The question here is at which biaxial strain in the plane normal to [001] the band gap of NaF (rock salt) reaches 5.99 eV, within 0.02 eV. We answer it with PBEsol calculations in the unnamed plane-wave code. Runs can only be done at the following settings: -3, -2.5, -2, -1.5, -1, -0.5, 0, +0.5, +1, +1.5, +2, +2.5 and +3 %.

Starting at 0 %, we get 6.20 eV. The value is too high, but one run does not show the direction. We try -1 % next and get 6.28 eV. A linear estimate based on the last two runs lands at about +2.62 %. The run at the nearest setting, +2.5 %, gives 6.00 eV. This falls inside the tolerance, so the search is finished.